We search 8 crystals of space group Fm-3m for a density of states near the Fermi level of 0.365 states/eV per atom, within 0.010 states/eV per atom. The calculations use r2SCAN+rVV10 in VASP. One candidate is done at a time. Before these calculations, the structures were relaxed with r2SCAN. Known beforehand: the mean atomic mass of every candidate.

| candidate | mean atomic mass (u) |
|---|---|
| AlFe6SnC2 | 50.48 |
| Sr2LaTiO6 | 45.80 |
| Zr6AlSnC2 | 71.71 |
| La2CrNiO6 | 48.45 |
| Sr2CrSnO6 | 44.19 |
| Sr2TiCrO6 | 37.11 |
| Sr2CrGeO6 | 39.59 |
| Sr2CrPbO6 | 53.04 |

For crystals of space group Fm-3m, a higher mean atomic mass mostly goes with a higher density of states near the Fermi level. We use this to pick the next candidate.

For Sr2LaTiO6, the first candidate, the calculation gives 0.761 states/eV per atom.

Too high. Next comes a crystal with a lower mean atomic mass, Sr2CrGeO6 (39.59 u). Result: 0.365 states/eV per atom.

Sr2CrGeO6 reaches the target with 0.365 states/eV per atom.